# Which of the crystals of the Cu3Au type has the wanted density?

The question is which of 8 crystals of the Cu3Au type has a density of 3.03 g/cm³, within 0.40 g/cm³. It is answered by calculating the density of the candidates one by one, with PBE in the unnamed code. The mean atomic mass of each candidate is already known and is listed in the following table.

\begin{tabular}{lr}
\hline
candidate & mean atomic mass (u) \\
\hline
InSe3 & 88 \\
Ni3I & 76 \\
K3Rh & 55 \\
PtSb3 & 140 \\
Sb3S & 99 \\
OsBi3 & 204 \\
TlRu3 & 127 \\
Re3Te & 172 \\
\hline
\end{tabular}

From earlier results it is known that, for crystals of the Cu3Au type, the density is mostly higher when the mean atomic mass is higher. This rule, which is limited to crystals of the Cu3Au type, is followed here.

A value of 17.39 g/cm³ is obtained for Re3Te, the first candidate.

A lower mean atomic mass should bring the value down, so Ni3I is chosen, with 76 u. Its result is 9.04 g/cm³.

This result is too high, so a crystal with a lower mean atomic mass is chosen next: K3Rh, whose mean atomic mass is 55 u. It gives 2.46 g/cm³.

The search ends without a match. From the results obtained so far and the rule used to guide the search, the wanted crystal is expected to have a mean atomic mass between 55 u and 76 u, but none of the untried candidates falls in that range. The closest result, 2.46 g/cm³, was obtained for K3Rh.